Finding the strain along [001] under uniaxial stress at which Ti2Ni3PtSi2 (Pm) reaches a target volume per atom

This section determines which strain along [001] under uniaxial stress brings the volume per atom of Ti2Ni3PtSi2 (Pm) to 13.22 Å³ within 0.01 Å³, using PBE in VASP 6.6.1. Calculations are available only at -1.2, 0, +1.2 and +2.4 %.

The initial run is made at -1.2 % and gives 13.16 Å³.
So far the value is too low. It is known that stretching a crystal usually gives it more volume. The next run accordingly used 0 % and obtained 13.19 Å³.
A straight line through the previous two results crosses the target at about +1.2 %. Taking the nearest available setting, +1.2 %, yields 13.23 Å³.
The result is close enough to 13.22 Å³ to lie within the tolerance, so the search stops here.

The table below lists all runs described above in the order in which they were carried out.

```
strain (%)  volume per atom (Å³)
-1.2                       13.16
0                          13.19
1.2                        13.23
```